Goal: a mean nearest-neighbour distance of 2.5401 Å for TaNiSi2 (I4/mmm), within 0.0020 Å, by tuning the pressure. Calculations: PBEsol in CP2K. For this, I am restricted to runs at 0, 2.5, 5 and 7.5 GPa.

First setting tried: 0 GPa. Result: 2.5721 Å. The current value is too high, and pressure usually brings the atoms closer together. That points me to 5 GPa, which came out at 2.5508 Å. The last two runs, joined by a straight line, point to about 7.5 GPa. The closest I can take is 7.5 GPa, which gives 2.5411 Å. That matches 2.5401 Å within tolerance. Done.